Suppose we want a crystal with a bulk modulus of 38 GPa, give or take 4 GPa, among 12 crystals that contain tin. We calculate the bulk modulus of the candidates one by one with PBEsol, using CP2K.

For each candidate, the mean nearest-neighbour distance is known from previous calculations. These values are collected here.

```
candidate                   mean nearest-neighbour distance (Å)
SrAlSn (P-6m2)                                           2.9729
CsSnBr3 (cubic perovskite)                               3.1615
SnTe (R3m)                                               3.1848
PtSn2 (fluorite)                                         2.8334
SrPtSn3 (I4mm)                                           2.8375
Sr3SnO (Pm-3m)                                           2.7850
SnPb4Te5 (I4/mmm)                                        3.2301
Ge2SnPb (P-4m2)                                          2.7233
SiSn3 (P-4m2)                                            2.7202
Ba2ZrSnO6 (P4/mmm)                                       2.2665
AuPdSn8 (C222)                                           2.8461
VCoSn (half-Heusler)                                     2.5039
```

Earlier results for crystals that contain tin show that those with a larger mean nearest-neighbour distance mostly have a lower bulk modulus. We used this to guide our choice of candidates. First we calculate AuPdSn8, which gives 58 GPa. Since we are above the target, we look for a larger mean nearest-neighbour distance. For SrAlSn it is 2.9729 Å, and the result is 40 GPa. We can stop here, since SrAlSn, at 40 GPa, is close enough to 38 GPa. The search took two runs.